Using PBEsol in Quantum ESPRESSO, we look for the share of O replaced by S at which BPO4 (I-4) reaches a band gap of 2.61 eV, allowing 0.04 eV either way. Runs can only be done at the following settings: 0, 25, 50, 75 and 100 %.

The first run, at 100 %, gives 2.19 eV. The first run already used the setting at one end of the range, and the result came out too low. That leaves only the settings on one side, so the next run uses 75 %, which gives 2.51 eV. The step helped but did not get us there, so we push on to 50 %, which gives 2.61 eV. This falls inside the tolerance, so the search is finished.

Every run from the steps above, in order:

```
share replaced (%),band gap (eV)
100,2.19
75,2.51
50,2.61
```